At which biaxial strain in its plane does the mean nearest-neighbour distance of Zr2TeSe2S (single layer) reach 2.649 Å, within 0.001 Å? Calculations with WC in SIESTA can answer this. Runs were possible at a fixed set of settings only. These were -1, 0, +1 and +2 %.

We start at -1 %. The result is 2.642 Å. The current value is too low. Here the physics helps, since stretching a crystal usually moves its atoms apart. The next setting is therefore +1 %. It gives 2.655 Å. A linear estimate puts the target at roughly +0.1 %. We try 0 %, the nearest setting, and get 2.649 Å. The target is reached, and the search ends after three runs.